The task is to find the strain along [1-100] under uniaxial stress at which ZrHfN2 (P-6m2) has a volume per atom of 11.419 Å³, allowing a deviation of 0.007 Å³. To do so, we perform calculations with PBEsol in VASP 6.6.1. It should be kept in mind that runs are possible at -2.25, -1.5, -0.75 and 0 % and at no other settings.

At 0 %, the calculated value is 11.567 Å³.

Our result is too high, and we use what is known to decide the next step. As stretching a crystal usually gives it more volume, the appropriate setting is -0.75 %. With it we obtain 11.518 Å³.

If we draw a straight line through the last two runs, it meets the target at roughly -2.27 %. We therefore take the nearest available setting, -2.25 %, and obtain 11.423 Å³.

This is within the tolerance of the target, so the search ends here after three runs.